Among 8 sheets that contain zirconium, a crystal with a work function of 5.09 eV, within 0.02 eV, was sought. The work function was calculated for one candidate at a time with rVV10 in the unnamed code.

The table below lists the mean nearest-neighbour distance of each candidate as known from earlier calculations.

| candidate | form | mean nearest-neighbour distance (Å) |
|---|---|---|
| Zr2TiTe6 | single layer | 2.8689 |
| Zr2Te3Se | 2 layers | 2.8447 |
| Zr3TiTe8 | single layer | 2.8771 |
| ZrTaSn2Se8 | single layer | 2.6902 |
| ZrHfV2Se8 | 2 layers | 2.5913 |
| Zr2TiWTe8 | 2 layers | 2.8244 |
| ZrSnS4 | 5 layers | 2.5905 |
| ZrHfTe2Se2 | 2 layers | 2.7773 |

Earlier results for sheets that contain zirconium show that those with a larger mean nearest-neighbour distance mostly have a smaller work function. This trend guided the choice of candidates.

1. The search starts with Zr3TiTe8, which gives 5.02 eV.
2. The result is too low. The next candidate, Zr2TiTe6, has a smaller mean nearest-neighbour distance (2.8689 Å) and gives 5.00 eV.
3. The result for Zr2TiTe6 moved away from the target, contrary to the rule of thumb, so the mean nearest-neighbour distance alone does not determine the outcome. The search was continued. Since the value falls short of the target, Zr2Te3Se was taken next because of its smaller mean nearest-neighbour distance of 2.8447 Å. The result is 5.09 eV.

This crystal is the one sought, and the search ends after three runs.